# Screening crystals that contain indium for a target minimum direct gap

We look among 11 crystals that contain indium for one with a minimum direct gap of 1.1 eV, within 0.1 eV. The candidates are calculated one after the other with LDA, using PySCF. Before these calculations, the structures were relaxed with PBE+D3(BJ). For each candidate we already know the mean atomic mass, as listed below.

```
candidate        mean atomic mass (u)
InBiTeSe2 (R3m)                 121.9
ScInO3 (P3m1)                    41.6
In2SeS (P-6m2)                   85.2
InSe (P6_3/mmc)                  96.9
In2SeS (P3m1)                    85.2
InTeCl (P6_3mc)                  92.6
In2Se2S (Cm)                     83.9
In3SbSe4S2 (Cm)                  84.6
AlInCdS4 (R3m)                   54.6
In2SeS (P6_3mc)                  85.2
InS (P6_3/mmc)                   73.4
```

Earlier results for crystals that contain indium show that those with a higher mean atomic mass mostly have a smaller minimum direct gap. This guides the choice of the next candidate. Starting with InBiTeSe2, we obtain a minimum direct gap of 0.4 eV. Since the value falls short of the target, the next candidate should have a lower mean atomic mass. This is InS, at 73.4 u, which yields 0.5 eV. The result is below the target. We therefore move to a lower mean atomic mass and take ScInO3 (41.6 u), which gives 1.1 eV. This crystal is therefore the one we were looking for, and no further candidates need checking.